On finding a specified minimum direct gap among crystals of space group P6_3/mmc

This section searches 13 crystals of space group P6_3/mmc for a minimum direct gap of 5.34 eV within 0.07 eV, calculating one candidate at a time with LDA in VASP 6.6.1. The table below gives the known mean atomic mass of every candidate.

```
candidate,mean atomic mass (u)
ScAuO2,68.5
K2S,36.8
NaTaO2,59.0
NaNbSe2,68.5
NaNbS2,45.0
GaS,50.9
MgTe,76.0
SiO2,20.0
Zr2SN2,48.5
AlInS3,47.6
CuScO2,35.1
K3Sb,59.8
InSe,96.9
```

Within crystals of space group P6_3/mmc, those with a higher mean atomic mass have in earlier results mostly shown a smaller minimum direct gap. The next candidate is chosen with this in mind. Starting with ScAuO2, one obtains 1.80 eV. This is too low, so a crystal with a lower mean atomic mass is taken next: SiO2, with a mean atomic mass of 20.0 u. It gives 5.30 eV. The crystal sought has thereby been found, after two runs in total.